This brief records a search among 8 crystals of space group P-4m2 that contain nitrogen for a minimum optical phonon frequency of 221.14 cm⁻¹ (tolerance 9.00 cm⁻¹). Each candidate is calculated in turn with the unnamed plane-wave code at the r2SCAN level. The mean atomic mass of each candidate is already known and is listed below.

```
candidate  mean atomic mass (u)
Ga2AsN                    57.09
B2AsN                     27.64
Ga4P3N                    48.23
Al2PN                     24.74
InAlN2                    42.45
In2SbN                    91.35
In2PN                     68.66
B2PN                      16.65
```

Previous calculations on crystals of space group P-4m2 that contain nitrogen show that a lower minimum optical phonon frequency is mostly found together with a higher mean atomic mass. The next candidate is chosen with this in mind.

The search starts with Ga4P3N, and the result is 89.59 cm⁻¹. The last value being too low, Al2PN follows, with a lower mean atomic mass of 24.74 u. It returns 225.91 cm⁻¹. Since the value is sufficiently close to the target of 221.14 cm⁻¹, this is the crystal that was being looked for. The search required two runs.